### Screening crystals of space group P4mm that contain nitrogen for a prescribed maximum zone-centre phonon frequency without LO shift

Among 9 crystals of space group P4mm that contain nitrogen, one is to be found whose maximum zone-centre phonon frequency without LO shift equals 536 cm⁻¹ within a tolerance of 5 cm⁻¹. The candidates are calculated one after another, with PET-MAD-S 1.6 in UPET.

Below, each candidate is listed together with its known mean atomic mass.

| candidate | mean atomic mass (u) |
|---|---|
| HfTi2NbN4 | 53 |
| Ti2TaWN2 | 81 |
| ZrHfN2 | 74 |
| In3Au3P2N2 | 103 |
| In3Au3Sb2N2 | 121 |
| Ba2VBiN4 | 74 |
| YSc2InN4 | 44 |
| In3Au3As2N2 | 111 |
| Ta3WMo4N4 | 97 |

For crystals of space group P4mm that contain nitrogen, earlier results indicate that the maximum zone-centre phonon frequency without LO shift is mostly lower where the mean atomic mass is higher. This trend is used in choosing the next candidate.

A first calculation is made for In3Au3P2N2, giving 543 cm⁻¹.

As the result is too high, In3Au3As2N2 is taken next, its mean atomic mass of 111 u being higher. The calculation gives 538 cm⁻¹.

The search is concluded here, as this crystal gives the required value.